**Finding the thickness of a film with (100) faces that gives KCdSb (P4/nmm) a chosen minimum direct gap**

At which thickness of a film with (100) faces does the minimum direct gap of KCdSb (P4/nmm) reach 0.305 eV, within 0.010 eV? We answer this with PBEsol calculations in GPAW. All structures enter these calculations after a prior relaxation with r2SCAN. The setting must come from the list 4.8, 9.6, 14.4 and 19.2 Å, as these are the only values at which a run is possible.

A first calculation at 4.8 Å returns 0.495 eV.

An extreme setting starts the search, and its result exceeds the target. This leaves candidates on one side only. Among them, 9.6 Å comes next and gives 0.303 eV.

The value falls within the tolerance, which concludes the search.